Tuning the band gap of Cs2NaAuCl6 (I4/mmm) by pressure

The aim is the pressure at which Cs2NaAuCl6 (I4/mmm) has a band gap of 1.1 eV, within 0.1 eV. Runs with PBE in VASP 6.6.1 are used to find it. The available settings are limited to 0, 1.5, 3 and 6 GPa.

Starting at 6 GPa gives a value of 0.5 eV. An end-of-range setting was used first. Its value was too low, and only one direction was left open. The next run, at 3 GPa, gave 0.7 eV. The change was in the right direction but too small. Going further, to 0 GPa, gives 1.1 eV. This lies within the tolerance of the target, so the search ends.